A target mean nearest-neighbour distance among crystals that contain lithium

We look among 13 crystals that contain lithium for one whose mean nearest-neighbour distance is 2.661 Å, to within 0.030 Å. Each candidate is calculated separately with MACE-MPA-0 in MACE.

Known beforehand, the mean atomic mass of the candidates:

<table>
<tr><th>candidate</th><th>mean atomic mass (u)</th></tr>
<tr><td>LiIn2Pt (Heusler)</td><td>107.92</td></tr>
<tr><td>LiGa3As2Se2 (P-4m2)</td><td>65.49</td></tr>
<tr><td>LiTa2AgS6 (Cmmm)</td><td>66.91</td></tr>
<tr><td>LiBiO3 (C2/c)</td><td>52.78</td></tr>
<tr><td>LiRh2Si2 (P4/mbm)</td><td>53.79</td></tr>
<tr><td>Li4AlAgAu2 (R-3m)</td><td>69.57</td></tr>
<tr><td>Li3ClO (Pm-3m)</td><td>14.45</td></tr>
<tr><td>NaLiO (P4/nmm)</td><td>15.31</td></tr>
<tr><td>LiGa2Pd (Heusler)</td><td>63.20</td></tr>
<tr><td>CaLi4N2 (I4_1/amd)</td><td>13.69</td></tr>
<tr><td>LiAgB2S4 (I-4)</td><td>33.08</td></tr>
<tr><td>LiPb (Fd-3m)</td><td>107.07</td></tr>
<tr><td>Sr6Li2SbAsO12 (R-3)</td><td>42.19</td></tr>
</table>

In earlier results for crystals that contain lithium, mean atomic mass and mean nearest-neighbour distance mostly rise together: a higher mean atomic mass, a larger mean nearest-neighbour distance. That tells us where to look. The first run, for LiBiO3, gives 2.105 Å. Too low, so we go to a higher mean atomic mass: LiPb (107.07 u), which gives 3.223 Å. Join the last two results with a straight line and the target falls at a mean atomic mass near 79.78 u. We take Li4AlAgAu2, with 69.57 u, and get 2.657 Å. This crystal meets the condition, and the search ends here.